# Determination of the pressure at which LaGaO3 (cubic perovskite) attains a target maximum zone-centre phonon frequency without LO shift

The aim was to find the pressure for which the maximum zone-centre phonon frequency without LO shift of LaGaO3 (cubic perovskite) equals 681 cm⁻¹ to within 2 cm⁻¹. To this end, PBEsol calculations were run with VASP 6.6.1. Runs are available at 0, 2, 4 and 6 GPa only.

The starting point was 2 GPa, for which 668 cm⁻¹ was found. With the value below the target and only one run available, a second point was required. At 0 GPa, 655 cm⁻¹ was obtained.

Drawing a straight line through the last two points yields about 4.0 GPa for the target. The next run was therefore performed at 4 GPa, giving 680 cm⁻¹. The tolerance is met, and the search is concluded with three runs in total.